This section describes a search: at which strain along [010] under uniaxial stress does the uniaxial stress of HfTiI8 (P2) come to 0.18 GPa, within 0.02 GPa? The calculations were done with PBE+D3(BJ), using GPAW 26.7.0. Only the settings -1, -0.5, +0.5 and +1 % can be computed, and the search is restricted to these values.

The search begins at -0.5 %, with a result of -0.09 GPa. The result so far is too low, and more stretching needs more tensile stress. On that basis the search continues with +0.5 %, which returns 0.09 GPa.

A linear estimate from the last two runs puts the target near +1.00 %. We run at +1 %, the closest setting available, and get 0.17 GPa. That is close enough to the target of 0.18 GPa, and the search stops after three runs.